At which biaxial strain in the (001) plane does the strain normal to the plane of TiCoAuMo (P4mm) come to −1.811 %, within 0.200 %? This is answered with calculations in VASP, using PBE. The available settings are limited to -1.6, -0.8, +0.8 and +1.6 %.

The search starts at +0.8 %. The result is −0.922 %. The last value was too high. It is known that a crystal that is stretched in a plane usually gets thinner across it. We therefore try +1.6 %. With this setting the result is −1.771 %. This is within the tolerance of the target. The search stops here.